Among crystals that contain oxygen, a crystal with the wanted volume per atom

Which of 13 crystals that contain oxygen has a volume per atom of 9.227 Å³, within 0.300 Å³? To answer this, we run PBE calculations in VASP, one candidate at a time.

The table below lists the known mean atomic mass of each candidate.

```
candidate,structure,mean atomic mass (u)
SrMgNb2Pb2O9,P-3m1,57.1
Ti2AlCuO6,P4/mmm,28.2
NbBO4,I4_1/amd,28.0
SrCaPt3O8,R3m,64.7
ZrSiO4,Imm2,30.6
Zn2CdO3,I-4m2,48.5
W3MoO12,P4mm,52.5
Ba2LaNbO6,C2/m,60.2
Al2Ga2GeO8,Cm,30.3
CuAg2O2,R-3m,62.3
MoTeSeO9,Amm2,37.2
Sc2O3,C2/m,27.6
Li2CoGeO4,P2/m,26.2
```

Earlier results show a trend for crystals that contain oxygen. When their mean atomic mass is higher, their volume per atom is mostly larger as well, so I let this guide the choice. We begin the search with Sc2O3. Its volume per atom comes out as 13.255 Å³. Because the result is too high, we move to a lower mean atomic mass and choose Li2CoGeO4 (26.2 u). Its result is 9.229 Å³. The search stops here, after two runs, because this crystal meets the target closely enough.